The aim is to find the biaxial strain in the (001) plane that brings the volume per atom of FeNiN (P4/mmm) to 9.73 Å³, to within 0.01 Å³. Each run is a calculation with PET-OMat-S in UPET. Calculations are available only at 0, +0.5, +1 and +1.5 %.

Starting at 0 %, the result is 9.66 Å³. The value found up to this point is too low. Stretching a crystal usually gives it more volume, so the search moves to +0.5 %, where the result is 9.73 Å³. That is within the tolerance: +0.5 % gives 9.73 Å³. In all, two runs were needed.